# Screening crystals that contain oxygen for a target minimum direct gap

This search goes through 8 crystals that contain oxygen, one at a time, until one shows a minimum direct gap of 3.7 eV within 0.4 eV. Method: DD-r2SCANH in VASP 6.6.1. Structures were relaxed beforehand with r2SCAN+rVV10. Known mean atomic mass of each candidate:

| candidate | mean atomic mass (u) |
|---|---|
| CuCNO (Cm) | 26 |
| AgCNO (Cm) | 37 |
| NaCNO (Cm) | 16 |
| ZnSn3O4 (Amm2) | 61 |
| CO2 (rutile) | 15 |
| CO2 (Cmce) | 15 |
| MgSn3O4 (Amm2) | 56 |
| GePb5O8 (P-1) | 88 |

The choice follows earlier results for crystals that contain oxygen: those with a higher mean atomic mass mostly have a smaller minimum direct gap.

1. A first calculation for AgCNO gives 5.0 eV.
2. Since the value is too high, MgSn3O4 is tried next for its higher mean atomic mass of 56 u. It gives 3.4 eV.

Done. MgSn3O4 gives 3.4 eV, within range of 3.7 eV, after two runs.